### On the thickness of a film with (11-20) faces required for a given electron affinity of MgCdSeS (P3m1)

Calculations with PBE+D3(BJ), performed in SIESTA, are used to determine the thickness of a film with (11-20) faces at which MgCdSeS (P3m1) attains an electron affinity of 3.363 eV, to within 0.030 eV. The set of settings at which calculations were possible is limited to 4.2, 8.3, 12.5 and 16.7 Å.

At 12.5 Å, the initial run yields 3.922 eV. As the value is too high and the direction of change is not yet known, a further calculation is performed at 4.2 Å. It gives 3.352 eV. The result is therefore within the tolerance, and the search concludes.